This page tracks a search through 12 crystals of space group R3m for a shear modulus of 5.93 GPa within 1.00 GPa, with each candidate calculated separately in UPET 0.3.1 at the PET-OMat-S+D3(BJ) level. From previous calculations we already know the volume per atom of each candidate. These values are listed here.

```
candidate    volume per atom (Å³)
ZnSnSe2                    26.856
InSe                       29.292
Zn3CdSeS3                  21.578
Cd2AsI                     33.043
Al2SbAs                    25.875
InS                        26.155
ScSb3Te2Se4                27.422
InTe                       35.228
BiSb3Te3Se3                29.484
BiAsTe2Se                  28.576
GaAlAs2                    22.855
Ti2AlNi2P                  14.129
```

Since earlier results for crystals of space group R3m show that those with a larger volume per atom mostly have a lower shear modulus, we let the volume per atom guide which candidate comes next. A first calculation for ZnSnSe2 gives a shear modulus of 15.17 GPa. The target lies below this value. The next crystal should have a larger volume per atom, and InSe, at 29.292 Å³, is chosen. Its result is 14.82 GPa. Because the result is too high, we choose Cd2AsI next, whose volume per atom of 33.043 Å³ is larger. Its value is 6.59 GPa. That matches the target of 5.93 GPa closely enough, and this crystal is the one the search was after.